For BaClF (half-Heusler) we search for the pressure that gives a mean nearest-neighbour distance of 2.78 Å within 0.01 Å. Each run is an LDA calculation in SIESTA. Only 0, 2, 4 and 8 GPa are available as settings for a run.

At 0 GPa the result is 2.90 Å. The current result is too high. It helps to recall that pressure usually brings the atoms closer together. Following that, we moved to 2 GPa, with a result of 2.86 Å. Since the last step fell short, the next setting is 8 GPa, beyond it. It yields 2.78 Å. That meets the target of 2.78 Å within the tolerance, so no further runs are needed.